Sc2GaInSe6 (R3): finding the biaxial strain in the (0001) plane that gives a chosen in-plane stress

The task is to find the biaxial strain in the (0001) plane that gives Sc2GaInSe6 (R3) an in-plane stress of 0.919 GPa, to within 0.200 GPa. The in-plane stress is calculated with PBEsol in VASP 6.6.1. The settings open to calculation are -2, -1, +1 and +2 %.

A first calculation at -2 % gives -2.204 GPa. The value so far is too low. It is known that more stretching needs more tensile stress. The next setting is therefore +1 %, on the side this points to. It gives 1.056 GPa. This value is close enough to the target of 0.919 GPa. No further run is needed. An interpolation between the runs places the exact value of 0.919 GPa near +0.87 %.